The task is to locate the share of S replaced by Te for which the Debye temperature of ZrSO (P2_13) equals 436 K, with a tolerance of 7 K. All runs use PBE in the unnamed code. Calculations are available only at 0, 25, 50, 75 and 100 %, so the question can be answered only for these settings.

A first calculation is made at 50 % and gives 336 K. Because the value falls short of the target and one run gives no direction, the next calculation is made at 100 %, with the result 293 K.

Because the last change led away from the target, the next setting, 25 %, lies on the other side. It gives 379 K. The direction of the last step was correct, but the target was not reached. Continuing to 0 % gives 436 K. The result is close enough to the target value of 436 K, so the search ends after four runs.